The question was which biaxial strain in the (0001) plane gave Si5SnC6 (P3m1) an effective electron mass of 0.51 mₑ, within 0.01 mₑ. It was answered with calculations using PBE+D3 in CP2K 2026.2. Structural relaxation had been done earlier with PBE, and those structures were used as input. The workflow allowed runs at -2.4, -1.2, +1.2 and +2.4 % and at no other settings.

The search began at +1.2 %, which gave 0.45 mₑ.

As the value fell short of the target and one run could not show the direction, a second run was made at -2.4 %. It returned 0.59 mₑ.

From the last two runs, a linear estimate placed the target near -0.3 %. The nearest available setting, -1.2 %, gave 0.51 mₑ.

This met the tolerance, and no further runs were needed. In total, three runs were made.